The aim here is to find the strain along [100] under uniaxial stress that gives IrO2 (rutile) a uniaxial stress of −2.4 GPa within 0.3 GPa. All calculations were done with HSE06 in the unnamed plane-wave code. Only -2, -1, +1 and +2 % can be used as settings.

I started at +2 %, which gives 2.7 GPa. The value so far is too high. Since more stretching needs more tensile stress, I moved to +1 %, which gave 1.3 GPa. A linear estimate from the last two points gives about −1.6 %, so I chose the nearest available setting, −2 %. This yields −2.4 GPa. This is within the tolerance of the target, so I stopped the search here.